Calculations with rev-vdW-DF2 in VASP are used to determine the number of layers at which the electron affinity of AuBr (P4_2/ncm) equals 3.952 eV, within 0.020 eV. Calculations are available only at the following settings: 1, 2, 3 and 4 layers.

Starting at 4 layers, the calculation returns 4.069 eV. The first run used the extreme setting at one end of the available range, and its value was already too high. Only settings on one side of it could therefore bring the value down, and the next run used 2 layers, which gave 3.952 eV. This is within the tolerance, and the search was stopped after two runs.